At which strain along [100] under uniaxial stress does ZnP4 (P4_12_12) attain a mean nearest-neighbour distance of 2.2591 Å, within 0.0004 Å? The question was addressed by a series of MACE-MPA-0 calculations in MACE 0.3.16. Only the settings -2.4, -1.2, 0, +1.2 and +2.4 % can be used for the runs.

The search was started at 0 %, where a value of 2.2614 Å was obtained. It is known that stretching a crystal usually moves its atoms apart. Because the current value is too high, -1.2 % was chosen next, and it yielded 2.2591 Å. The required value of 2.2591 Å is reproduced within the tolerance. No further settings were tried.